This entry searches 11 crystals of space group Imma for a formation energy of -0.56 eV/atom, within 0.06 eV/atom. Each candidate is calculated in turn with r2SCAN in VASP 6.6.1.

Known values of mean atomic mass for the candidates:

```json
[
  {"candidate": "Ca3SiO", "mean atomic mass (u)": 33},
  {"candidate": "TaRu", "mean atomic mass (u)": 141},
  {"candidate": "PdSnS2", "mean atomic mass (u)": 72},
  {"candidate": "In2TeN", "mean atomic mass (u)": 93},
  {"candidate": "BaZrTi2O7", "mean atomic mass (u)": 40},
  {"candidate": "TiRu", "mean atomic mass (u)": 74},
  {"candidate": "Mg3SiO", "mean atomic mass (u)": 23},
  {"candidate": "NbInTe4", "mean atomic mass (u)": 120},
  {"candidate": "Al2CdS2O2", "mean atomic mass (u)": 37},
  {"candidate": "K2Mg2SbAs", "mean atomic mass (u)": 54},
  {"candidate": "Sr3SiO", "mean atomic mass (u)": 61}
]
```

Earlier results for crystals of space group Imma show that a higher mean atomic mass mostly goes with a higher formation energy. This guides the choice of candidates.

The first candidate is NbInTe4. Its formation energy comes out at -0.34 eV/atom. This is too high. A crystal with a lower mean atomic mass is next: In2TeN, with 93 u. It gives 0.24 eV/atom. In2TeN did not behave as the rule of thumb expects. Its result went further from the target. So the mean atomic mass alone does not decide. Since the value exceeds the target, Sr3SiO follows, with a lower mean atomic mass of 61 u. It yields -1.50 eV/atom. A straight line through the last two results puts the target at a mean atomic mass of about 78 u. Of the candidates left, TiRu comes nearest, with 74 u. It gives -0.58 eV/atom. The crystal meets the target. No further candidates are needed.